Calculations with HSE06 in the unnamed plane-wave code, one candidate at a time, are used to find which of 12 crystals of two elements has a minimum direct gap of 5.7 eV, within 0.2 eV. The crystal structures used here had been relaxed beforehand with PBE.

The mean atomic mass is already known for every candidate, as listed below.

\begin{tabular}{lr}
\hline
candidate & mean atomic mass (u) \\
\hline
GaAs (wurtzite) & 72.3 \\
SnO2 (P4\_2/nmc) & 50.2 \\
SiC (zinc blende) & 20.0 \\
SiSn (wurtzite) & 73.4 \\
AlSb (wurtzite) & 74.4 \\
ZrO2 (Pca2\_1) & 41.1 \\
YbO (rock salt) & 94.5 \\
Ag2O (Pn-3m) & 77.2 \\
Cu2O (Pn-3m) & 47.7 \\
InAs (wurtzite) & 94.9 \\
Si7Ge (Pmm2) & 33.7 \\
Si7Ge5 (P3m1) & 46.6 \\
\hline
\end{tabular}

We can be guided by a trend seen before in crystals of two elements: those with a higher mean atomic mass mostly have a smaller minimum direct gap. For the first candidate, AlSb, we obtain a minimum direct gap of 1.6 eV. We are below the target, so we move to SiC, with a lower mean atomic mass of 20.0 u. Its result is 5.7 eV. We have found the crystal we were looking for, which ends the search.